The transverse strain of HfN (NiAs type) versus the strain along [0001] under uniaxial stress, and where it meets the target

The question is at which strain along [0001] under uniaxial stress the transverse strain of HfN (NiAs type) reaches −0.25 %, within 0.03 %. I answered it with calculations using PBE in VASP. Settings other than -1.6, -0.8, +0.8 and +1.6 % could not be run, so only those values are covered.

At +0.8 %, the first calculation comes out at −0.14 %. So far the result is too high, and a crystal that is stretched in one direction usually shrinks across it. That points to +1.6 %, and running it gave −0.27 %. That is within tolerance of the target, so the search stops here. Between the runs, an interpolation puts exactly −0.25 % at roughly +1.477 %.